Choice of the biaxial strain in its plane for a prescribed electron affinity of MoTe2 (single layer)

Calculations with r2SCAN (GPAW) are used to find the biaxial strain in its plane that brings the electron affinity of MoTe2 (single layer) to 4.11 eV, within 0.02 eV. Calculations are available only at the following settings: 0, +1.2, +2.4 and +3.6 %.

The first run, at 0 %, gives 3.95 eV. An extreme setting was tried first. Its result was too low, which leaves only the settings on one side of it. Of these, +1.2 % is run next and gives 4.11 eV. The target of 4.11 eV is thus reached within tolerance after two runs.